A survey of crystals with the rock-salt structure for a prescribed density

The aim here is to identify, among 10 crystals with the rock-salt structure, a crystal whose density equals 1.45 g/cm³ within 0.30 g/cm³. Candidates are calculated one after another with RPBE in VASP 6.6.1.

Each candidate is listed below with its mean atomic mass, which does not need to be calculated.

```
candidate	mean atomic mass (u)
TiC	29.94
HfC	95.25
GaBi	139.35
TaN	97.48
BaS	84.70
LaS	85.48
CuO	39.77
NbCu	78.23
NaH	12.00
ZrN	52.62
```

For crystals with the rock-salt structure, earlier results suggest that a higher mean atomic mass usually accompanies a higher density, and the candidates are chosen with this in mind. The search begins with GaBi, whose density is calculated to be 8.31 g/cm³. Being too high, this value points to a crystal with a lower mean atomic mass. NbCu, with 78.23 u, is calculated next and gives 7.55 g/cm³. Since the value exceeds the target, the next candidate should have a lower mean atomic mass. The choice falls on NaH (12.00 u), which gives 1.33 g/cm³. This identifies the crystal sought, and the search concludes after three runs.